**Selecting a crystal by electron affinity from films with (001) faces**

To find which of 14 films with (001) faces has an electron affinity of 1.229 eV within 0.200 eV, I calculated the candidates one by one using VASP 6.6.1 at the r2SCAN level.

Earlier calculations provide the following values of the band gap for the candidates.

```
candidate      crystal structure                    film  band gap (eV)
Li2TiF6(001)            P4_2/mnm                   9.1 Å           5.19
YCrO3(001)                  Pnma                   7.8 Å           1.27
SrZrO3(001)                 Pnma                   5.8 Å           3.90
ZrO2(001)                 P2_1/c                  10.3 Å           4.00
CsI3(001)                   Pnma                   5.0 Å           2.37
CsClO4(001)                F-43m                   8.1 Å           6.42
TaNO(001)                 P2_1/c                   7.7 Å           2.25
Ta2O5(001)                  C2/c                  13.4 Å           3.24
NaCl(001)              rock salt                   5.6 Å           5.99
CsI(001)                       –  8 Å, Cs at the surface           4.65
CaZnF4(001)               I4_1/a                   8.2 Å           5.80
SiN2(001)                   Pa-3                   6.7 Å           3.73
Pb3TeSe2(001)               Immm                  13.2 Å           1.21
Ag2CO3(001)               P2_1/m                   4.9 Å           1.80
```

In earlier results for films with (001) faces, those with a larger band gap mostly had a smaller electron affinity. I relied on this when choosing the next candidate.

1. A first calculation for Ta2O5(001) gave 5.504 eV.
2. This is too high, so I turned to a crystal with a larger band gap: CsClO4(001), whose band gap is 6.42 eV. It gave 1.052 eV.

Its value matches the target of 1.229 eV within the tolerance, so this is the crystal I was looking for.